The question for MgCd2Se3 (P3m1) is at which share of Cd replaced by Zn its volume per atom reaches 24.454 Å³, within 0.200 Å³. We answer it with r2SCAN calculations in VASP 6.6.1. The available settings are 0, 33.3, 66.7, 83.3 and 100 %, and any answer must come from this list.

The search begins at 100 %, with a result of 23.845 Å³. The first run already used the setting at the end of the range, and its value came out too low. Only settings on one side remain, so the next run used 83.3 %, which gave 24.485 Å³.

That meets the target of 24.454 Å³ within the tolerance, which ends the search after two runs. Between the runs, an interpolation suggests that 24.454 Å³ would be hit at about 84.1 %.